Calculations with r2SCAN, performed with VASP, are used to establish at which biaxial strain in the (110) plane the in-plane stress of Sr2VO4 (I4/mmm) comes to −4.7 GPa within 0.4 GPa. The settings open to calculation are restricted to -1.5, -0.75, +0.75 and +1.5 %.

The search is begun at +0.75 %, where 2.1 GPa is obtained. The value obtained so far is too high. Since more stretching needs more tensile stress, the next run is made at −1.5 %, which gives −4.5 GPa. With this result the target of −4.7 GPa is reached within the tolerance, and the search is ended.